r2SCAN calculations in GPAW 26.7.0 are used to find the biaxial strain in the (001) plane that gives LuYTa2O8 (C2) a band gap of 4.583 eV. A result within 0.010 eV counts as a match. Only -2.4, -1.2, 0, +1.2 and +2.4 % can be used as settings.

First run: 4.619 eV at +1.2 %.

Too high. A single run cannot show the direction, so -1.2 % is tried next. It gives 4.521 eV.

The next setting comes from a straight line through the last two runs, which gives about +0.3 %. The nearest available choice is 0 %. The run there gives 4.586 eV.

The result meets the target within the tolerance. No further runs are needed.